Task: find which of 15 crystals that contain chromium has a formation energy of −1.21 eV/atom, within 0.06 eV/atom. The formation energy is calculated for one candidate at a time, with PBEsol in GPAW. Known mean atomic mass for all candidates:

| candidate | structure | mean atomic mass (u) |
|---|---|---|
| VCr5Co4 | P4/mmm | 55 |
| NbCrSe2O10 | P4 | 33 |
| TiCrCN | Pmmm | 31 |
| Cr4InAuSe8 | F-43m | 82 |
| CrNiTe2 | P-3m1 | 91 |
| CrCuSe2 | R3m | 68 |
| ScCrInC | P-6m2 | 56 |
| ZnCr2Se4 | spinel | 69 |
| Cr2CuO3 | C2/m | 36 |
| NaCrS2 | P-3m1 | 35 |
| CrCuTe2 | P-4m2 | 93 |
| Cr2S3O3 | Cmmm | 31 |
| Cr3Re7 | P3m1 | 146 |
| CrMoO6 | Pmc2_1 | 30 |
| CrMoC2 | R-3m | 43 |

In earlier results for crystals that contain chromium, mean atomic mass and formation energy mostly rise together. A higher mean atomic mass points to a higher formation energy. The next candidate is picked on that basis.

Start: CrMoO6, with a formation energy of −1.74 eV/atom.

Too low. We choose VCr5Co4, with a higher mean atomic mass of 55 u. It gives 0.14 eV/atom.

By a straight line through the last two results, the target lies near 37 u in mean atomic mass. Cr2CuO3 is closest at 36 u. It gives −1.18 eV/atom.

This is the crystal that was looked for. The search ends after three runs.